Take InSe (P-6m2). We change its biaxial strain in the (0001) plane until the minimum direct gap is 0.59 eV, within 0.04 eV. The calculations are r2SCAN+D3(BJ), done in VASP. The catch is that runs exist for -1.2, 0, +1.2 and +2.4 % and for nothing in between.

The first run is at −1.2 %. It gives 1.06 eV.

With the extreme setting yielding an excessive value in the first run, the remaining candidates all lie on a single side. The subsequent calculation at +1.2 % returns 0.58 eV.

This meets the target 0.59 eV within the tolerance. No more runs are needed.

Interpolating between the runs, exactly 0.59 eV would come at about +1.15 %.